**Finding the thickness of a film with (0001) faces that gives Ga2Se3 (P6_122) a chosen minimum direct gap**

Using GPAW 26.7.0 with HSE06@PBE, we search for the thickness of a film with (0001) faces at which the minimum direct gap of Ga2Se3 (P6_122) equals 2.807 eV to within 0.050 eV. All structures had first been relaxed with PBEsol, and the calculations were then done on those structures. Calculations can be run only at the settings 6.4, 9.6, 12.8 and 16 Å.

Our starting point is 12.8 Å. There the result is 1.967 eV. The value is below the target. With only one run we cannot yet tell the direction, so we try 6.4 Å next, which gives 2.802 eV. Since this falls within the tolerance, the search ends after two runs.